## Selecting among crystals with the half-Heusler structure that contain phosphorus a crystal with a chosen minimum optical phonon frequency

Here we search 11 crystals with the half-Heusler structure that contain phosphorus for one with a minimum optical phonon frequency of 120.1 cm⁻¹, accepting a deviation of 7.0 cm⁻¹. The calculations, made one candidate at a time, use PBEsol in GPAW. The following table gives the volume per atom for every candidate. These values were obtained in earlier calculations.

```
candidate,volume per atom (Å³)
LuNiP,16.18
MgAgP,18.40
LiCdP,18.36
LiZnP,15.32
TiCoP,13.10
LiMgP,17.82
ZnCuP,14.64
VFeP,12.40
ZrCoP,14.94
CaAuP,21.58
NaZnP,18.47
```

To choose among the candidates, we can draw on earlier results for crystals with the half-Heusler structure that contain phosphorus. In these, crystals with a larger volume per atom mostly have a lower minimum optical phonon frequency.

1. A first calculation is made for VFeP. The result is 306.4 cm⁻¹.
2. Since the value is too high, the next candidate should have a larger volume per atom. We take NaZnP (18.47 Å³) and find 174.2 cm⁻¹.
3. Assuming a straight line through the two most recent points, the target should correspond to a volume per atom of about 20.95 Å³. We therefore calculate CaAuP, whose volume per atom of 21.58 Å³ is closest, and obtain 117.3 cm⁻¹.

With this result we have found the crystal we were looking for, and no further candidates need to be examined.